The task is to find which of 9 crystals that contain tin has a mean nearest-neighbour distance of 2.573 Å, within 0.020 Å. The mean nearest-neighbour distance is calculated for one candidate at a time with PW91 in SIESTA.

The candidates and their known mean atomic mass are listed below.

```
candidate,structure,mean atomic mass (u)
LiPd2Sn,Heusler,84.6
SnO2,P3_221,50.2
ZnCu2SnSe2S2,P-4,66.7
HfSnO4,I4_1/a,60.2
Ni3AuSn4,P2/m,106.0
Co2AuSn,P-6m2,108.4
SiSn,P-3m1,73.4
Hf2SnC,P6_3/mmc,121.9
SnO2,P6_222,50.2
```

Earlier results for crystals that contain tin show that those with a higher mean atomic mass mostly have a larger mean nearest-neighbour distance. This guides the choice of candidates. Ni3AuSn4 is calculated first. Its mean nearest-neighbour distance is 2.594 Å. With the value too high, the next choice is LiPd2Sn, whose mean atomic mass of 84.6 u is lower. The calculation gives 2.763 Å. The result for LiPd2Sn moved away from the target, contrary to the rule of thumb, so the mean atomic mass alone does not determine the outcome. The search continues. Since the value exceeds the target, the search moves to a lower mean atomic mass and takes ZnCu2SnSe2S2 (66.7 u). Its result is 2.381 Å. Joining the two latest results by a straight line gives a mean atomic mass of roughly 75.7 u for the target. Among those left, SiSn, with 73.4 u, lies nearest. Its result is 2.585 Å. The value is within the tolerance of the target, so this is the crystal that was looked for, and four runs were needed.